Using r2SCAN in VASP 6.6.1, we search for the biaxial strain in the (001) plane at which the effective electron mass of CrMoO6 (Amm2) equals 0.91 mₑ, give or take 0.01 mₑ. The geometries used here come from an earlier relaxation with PBEsol. Since calculations could be done at 0, +1.2, +2.4 and +3.6 % only, the question must be answered among these values.

At +2.4 %, the starting point, the result is 1.18 mₑ. The value is above the target. With only one point we cannot tell the direction, so we try +3.6 % as well, which gives 1.91 mₑ. The last step went the wrong way, so the next run is at 0 %, on the other side. It gives 0.89 mₑ. Since the target falls between the values at 0 % and +2.4 %, we try +1.2 %, which lies in between, and obtain 0.91 mₑ. That is close enough to 0.91 mₑ, and the search stops after four runs.

Here, in the order they were made, are all the runs discussed above.

| strain (%) | electron mass (mₑ) |
|---|---|
| 2.4 | 1.18 |
| 3.6 | 1.91 |
| 0 | 0.89 |
| 1.2 | 0.91 |